We determine, with PBE calculations in VASP 6.6.1, the biaxial strain in the (001) plane that brings the volume per atom of AgGaS2 (I-42d) to 22.121 Å³ within 0.030 Å³. Calculations are available only at -2, -1, 0, +1 and +2 %.

At +1 %, the first run yields 22.230 Å³. It is known that stretching a crystal usually gives it more volume. With the value so far too high, the search moves to -1 %, which yields 21.962 Å³. From a linear estimate through the last two points, the target lies at about +0.2 %. The run at the nearest available setting, 0 %, gives 22.101 Å³. The target value 22.121 Å³ is reached within the tolerance, which ends the search.